# Searching crystals that contain molybdenum for a target minimum direct gap

Here the question is which of 12 crystals that contain molybdenum gives a minimum direct gap of 0.99 eV. A deviation of 0.03 eV is allowed. The minimum direct gap is calculated candidate by candidate, using rev-vdW-DF2 in CP2K. The table below shows the mean nearest-neighbour distance for each candidate. These values come from earlier calculations.

| candidate | mean nearest-neighbour distance (Å) |
|---|---|
| WMoTe4 (Pmma) | 2.7559 |
| WMo3Te6Se2 (Cm) | 2.6626 |
| Mo4TeSe4S3 (Pm) | 2.4986 |
| WMoO6 (Pmc2_1) | 1.7846 |
| WMoS4 (Pm) | 2.4182 |
| W3MoTe8 (Imm2) | 2.7570 |
| WMo3Se8 (P-6m2) | 2.5501 |
| MoSe2 (R3m) | 2.5493 |
| Mo2SeS3 (Pmc2_1) | 2.4435 |
| WMo3Te8 (Imm2) | 2.7555 |
| WMoS4 (P-6m2) | 2.4139 |
| Mo2SeS3 (Pmm2) | 2.4444 |

For crystals that contain molybdenum, earlier results link two properties. When the mean nearest-neighbour distance is larger, the minimum direct gap is mostly smaller. The search follows this trend.

The first candidate is Mo2SeS3 (Pmc2_1). Its minimum direct gap comes out at 1.37 eV. That is too high. So the next crystal should have a larger mean nearest-neighbour distance. The choice is WMo3Te6Se2, with a mean nearest-neighbour distance of 2.6626 Å. It gives 0.97 eV. WMo3Te6Se2 reaches 0.97 eV, close enough to 0.99 eV. It took two runs to find it.